### Dependence of the band gap of BaSrZr2O6 (P4/mmm) on shear strain between [100] and [001]

This section locates, by r2SCAN calculations in VASP, the shear strain between [100] and [001] for which the band gap of BaSrZr2O6 (P4/mmm) equals 3.617 eV within 0.010 eV. Calculations are available only at 0, +1.8, +3.6 and +5.4 %.

The calculation at 0 %, the starting point, gives 3.785 eV. At the extreme setting the first result was too high, which leaves settings on one side only. The next run, at +3.6 %, gave 3.622 eV. This value falls within the tolerance, and no further runs are needed.